This search looked for a crystal among 15 films with (010) faces that contain oxygen whose electron affinity was 3.711 eV to within 0.100 eV. Each candidate was calculated separately with PBE in GPAW 26.7.0.

The following values of band gap, one per candidate, came from earlier calculations.

| candidate | crystal structure | film | band gap (eV) |
|---|---|---|---|
| TiSiO4(010) | Pmn2_1 | 9.0 Å | 2.9 |
| ZrWN2O2(010) | Pc | 10.2 Å | 2.1 |
| ZrHfSeO3(010) | – | 10 Å, Se at the surface | 1.9 |
| ZnAg2SnO4(010) | C2/m | 6.4 Å | 0.4 |
| GeSnO4(010) | P2_1/c | 7.5 Å | 1.1 |
| HfVO4(010) | Pc | 9.9 Å | 0.2 |
| ZnCdO2(010) | Pmc2_1 | 12.1 Å | 0.5 |
| NaNO2(010) | Imm2 | 13.7 Å | 1.9 |
| GeSe2O6(010) | P2_1/c | 7.0 Å | 3.3 |
| Si2TeC2O7(010) | – | 8 Å, Te at the surface | 1.6 |
| TiSnPb2O6(010) | Amm2 | 4.0 Å | 1.5 |
| In2O3(010) | Pbcn | 11.2 Å | 0.2 |
| HfTiO4(010) | P2_1/m | 5.5 Å | 3.6 |
| NaAlO2(010) | Pna2_1 | 7.1 Å | 3.0 |
| Al2O3(010) | Pnnm | 19.4 Å | 3.3 |

For films with (010) faces that contain oxygen, earlier results indicated that electron affinity mostly fell as band gap rose, with a larger band gap giving a smaller electron affinity. Candidates were chosen accordingly.

The search began with ZnCdO2(010), whose electron affinity came out as 5.044 eV. Being too high, the value called for a crystal with a larger band gap. ZrWN2O2(010), at 2.1 eV, was chosen and gave 4.979 eV. To bring the value down toward the target, HfTiO4(010) was taken next for its larger band gap of 3.6 eV. The result was 3.677 eV. This crystal was within the tolerance of the target, and the search ended after three runs.